At which biaxial strain in the (0001) plane does the effective hole mass of BaSr2P2O8 (R-3m) reach 2.20 mₑ, within 0.01 mₑ? Calculations with PBE in VASP answer this. Keep in mind that the crystal can be computed at 0, +1.5, +3 and +4.5 % only.

A first run is made at 0 %, and it gives 2.06 mₑ.

Next comes +3 %, which gives 2.20 mₑ. It is chosen because the first run, made at the extreme setting, gave a value that was too low, so only settings on the opposite side are left to try. The search is therefore complete after two runs, with the result within the tolerance.